**Tuning the mean nearest-neighbour distance of TiTa (P4/nmm) by varying the biaxial strain in the (100) plane**

The aim was a mean nearest-neighbour distance of 2.7890 Å for TiTa (P4/nmm), within 0.0004 Å, by varying the biaxial strain in the (100) plane. Calculations used PBEsol in VASP 6.6.1. Only -3, -1.5, 0, +1.5 and +3 % are available as settings for the runs.

A first calculation at 0 % yields 2.7973 Å. It is known that stretching a crystal usually moves its atoms apart. The result so far was too high, so the next setting was -3 %. This gave 2.7891 Å. The search stops here, since the result matches 2.7890 Å within the tolerance.